Of 8 crystals of the Cu3Au type, one is sought whose maximum zone-centre phonon frequency without LO shift comes to 248.9 cm⁻¹, within 3.0 cm⁻¹. Each candidate is calculated in turn with PET-OMat-S in UPET 0.3.1.

Known values of the mean atomic mass for all candidates:

```
candidate,mean atomic mass (u)
Mn3Si,48
VZn3,62
TaZn3,94
NbZn3,72
TiZn3,61
La3In,133
TiPt3,158
Ni3Au,93
```

The search is guided by a trend seen in earlier results for crystals of the Cu3Au type: where the mean atomic mass is higher, the maximum zone-centre phonon frequency without LO shift is mostly lower.

First comes Mn3Si. Its maximum zone-centre phonon frequency without LO shift is 358.7 cm⁻¹. The value is too high. With a higher mean atomic mass of 93 u, Ni3Au is next and gives 244.2 cm⁻¹. Too low, so the search moves to a lower mean atomic mass. The choice is NbZn3, with 72 u, which gives 234.4 cm⁻¹. The rule of thumb fails for NbZn3, whose result moved away from the target. The mean atomic mass does not settle the matter alone. To raise the result, a crystal with a lower mean atomic mass is taken: VZn3 (62 u). Its result is 249.6 cm⁻¹. This is the crystal that was looked for, and the search stops here.